### A wanted volume per atom for CdAs2 (I4_122): finding the right biaxial strain in the (001) plane

At which biaxial strain in the (001) plane does the volume per atom of CdAs2 (I4_122) come to 24.955 Å³, within 0.040 Å³? This is found out here by a series of calculations with PBEsol, carried out in VASP. Calculations can be run only at the following settings: -1, 0, +1 and +2 %.

A value of 25.265 Å³ is found in the first run, which is made at +2 %. A value that is too high has been obtained. As stretching a crystal usually gives it more volume, the next run is made at +1 %. This run yields 24.962 Å³. This is within the tolerance, so the search is complete.